This section searches 8 crystals that contain chlorine for a crystal with an elastic constant C11 of 26 GPa, allowing a deviation of 2 GPa. Calculations with rev-vdW-DF2 in Quantum ESPRESSO are carried out for one candidate after another. For each candidate, the mean nearest-neighbour distance has already been calculated. These values are given in the table that follows.

```
candidate,structure,mean nearest-neighbour distance (Å)
LaTeCl,P6_3mc,3.02
LiCl,I4/mmm,2.47
HgCl,I4/mmm,2.46
HgCl2,R-3m,2.71
SnCl4,P-43m,2.32
CdCl2,R-3m,2.66
PCl3,P6_3,2.09
AuCl,P4_2/ncm,2.35
```

Among crystals that contain chlorine, a larger mean nearest-neighbour distance has mostly gone with a higher elastic constant C11 in earlier results, and the search makes use of this.

The calculation for PCl3, the first candidate, gives 12 GPa.

The value falls short of the target. The next choice is SnCl4, which has a larger mean nearest-neighbour distance of 2.32 Å, and the calculation gives 11 GPa.

The value for SnCl4 runs against the expected trend and lies further from the target. Other factors besides the mean nearest-neighbour distance play a part, and the search continues. Since the result is below the target, a crystal with a larger mean nearest-neighbour distance is chosen next. This is LiCl, whose mean nearest-neighbour distance is 2.47 Å, and its result is 71 GPa.

Drawing a straight line through the two most recent results points to a mean nearest-neighbour distance near 2.36 Å. Among the crystals left, AuCl, at 2.35 Å, is nearest, and its result is 26 GPa.

Since this result is within the tolerance of the target value, the search among the candidates is complete.